The search covers 11 crystals of three elements, with a target formation energy of -0.6643 eV/atom and a tolerance of 0.0600 eV/atom. The formation energy of one candidate at a time is calculated with r2SCAN in the unnamed code. The mean nearest-neighbour distance of each candidate is known from earlier calculations and is listed below.

\begin{tabular}{lrr}
\hline
candidate & structure & mean nearest-neighbour distance (Å) \\
\hline
Th2CoN3 & Immm & 2.1330 \\
Al7GaP8 & Pm & 2.3682 \\
Pt2WMo & P4/mmm & 2.7169 \\
Hf3SnSe8 & P2 & 2.6262 \\
TaAlCu & Imma & 2.6008 \\
Sc2PC2 & I4/mmm & 1.9369 \\
InTlS2 & I4/mcm & 2.7114 \\
AgSiPb & P6\_3/mmc & 2.9196 \\
Hf2CO & R3m & 2.0983 \\
Zr2SO3 & Pmn2\_1 & 2.2440 \\
Ti3AlN4 & R-3m & 2.0685 \\
\hline
\end{tabular}

The choice of candidates follows a trend seen in earlier results for crystals of three elements, where a larger mean nearest-neighbour distance mostly goes with a higher formation energy.

Candidate 1 is Ti3AlN4, and the result is -1.7751 eV/atom.

This is below the target, so the next candidate has a larger mean nearest-neighbour distance: Al7GaP8, with a mean nearest-neighbour distance of 2.3682 Å. It gives -0.7135 eV/atom.

This matches the target within the tolerance, so this crystal is the one sought.